Setting the pressure of Yb (bcc) by varying the volume per atom

Sought: the volume per atom that brings the pressure of Yb (bcc) to −3.0 GPa, within 0.1 GPa. Each run uses PBEsol in VASP. The choice is limited to 27.977, 29.25, 30.522, 31.793, 33.065, 34.337, 35.608 and 37.464 Å³, since calculations are possible at these settings and at no others.

Starting at 33.065 Å³, the result is −0.8 GPa. It is known that a smaller volume means a higher pressure. Because the current value is too high, the next run used 35.608 Å³ and obtained −2.7 GPa.

Still short of the target in the right direction, the search continues at 37.464 Å³. It gives −3.0 GPa. This is within the tolerance. The search is complete after three runs.